This section determines the pressure at which the band gap of Ta3VO10 (Pm) reaches 1.07 eV, within 0.02 eV. The question is answered by calculations with LDA in GPAW 26.7.0. Results can be obtained at 0, 3, 6 and 12 GPa, and at no other settings.

The starting point is 3 GPa, which gives 1.18 eV. The value exceeds the target, but one run gives no indication of the direction to take. A second run at 6 GPa gives 1.26 eV. A straight line fitted to the last two values meets the target at approximately -1.1 GPa. The run at 0 GPa, the setting closest to this estimate, returns 1.08 eV. The result is therefore close enough to the target of 1.07 eV, and the search ends after three runs.

All of the runs are collected below, in the sequence in which they were made.

```
pressure (GPa)  band gap (eV)
3                        1.18
6                        1.26
0                        1.08
```